Our question is this: which strain along [110] under uniaxial stress brings the mean nearest-neighbour distance of CdSe (zinc blende) to 2.6626 Å, to within 0.0004 Å? To find out, we run calculations with HSE06 in the unnamed code. Only the settings -3, -1.5, 0, +1.5 and +3 % can be used for the runs, so we have to pick from this list.

For a start, we try 0 %, which gives 2.6603 Å. The value so far is too low. Since stretching a crystal usually moves its atoms apart, the next run uses +3 %, and it gives 2.6625 Å. We have hit the target of 2.6626 Å closely enough, so no more runs are needed. In total the search took two runs.